Which of the crystals of three elements reaches the wanted effective electron mass

We searched 15 crystals of three elements for one with an effective electron mass of 1.16 mₑ, to within 0.04 mₑ. Candidates were calculated one after the other with r2SCAN in VASP. For each candidate, the band gap is already known from earlier calculations, as listed below.

```json
[
  {"candidate": "NbCu3Se4 (P-43m)", "band gap (eV)": 1.53},
  {"candidate": "HfSi3O8 (Fmm2)", "band gap (eV)": 5.43},
  {"candidate": "Zn4CdS5 (R3m)", "band gap (eV)": 2.12},
  {"candidate": "HfSi2C3 (I-4m2)", "band gap (eV)": 0.62},
  {"candidate": "NaGeI3 (cubic perovskite)", "band gap (eV)": 0.37},
  {"candidate": "Cd4Te3Se (P-43m)", "band gap (eV)": 1.01},
  {"candidate": "YGaN2 (C2/m)", "band gap (eV)": 2.02},
  {"candidate": "MgCd2S3 (P3m1)", "band gap (eV)": 2.05},
  {"candidate": "ZrSnS4 (P-4m2)", "band gap (eV)": 1.26},
  {"candidate": "BiVO4 (I4_1/amd)", "band gap (eV)": 2.85},
  {"candidate": "Cs3TaO8 (I-42m)", "band gap (eV)": 3.76},
  {"candidate": "Cd3TeSe2 (Cmc2_1)", "band gap (eV)": 0.71},
  {"candidate": "GdInN2 (R-3m)", "band gap (eV)": 1.52},
  {"candidate": "GaInO3 (I4/mcm)", "band gap (eV)": 0.99},
  {"candidate": "MgAs2O6 (P-42_1m)", "band gap (eV)": 0.80}
]
```

Earlier results for crystals of three elements show that those with a larger band gap mostly have a larger effective electron mass. We use this to guide the choice of candidates. For the first candidate, Cd3TeSe2, the calculation yields an effective electron mass of 0.09 mₑ. Too low a value calls for a larger band gap. The next candidate is Cs3TaO8, at 3.76 eV, and it gives 1.17 mₑ. The search is complete: this is the crystal being looked for.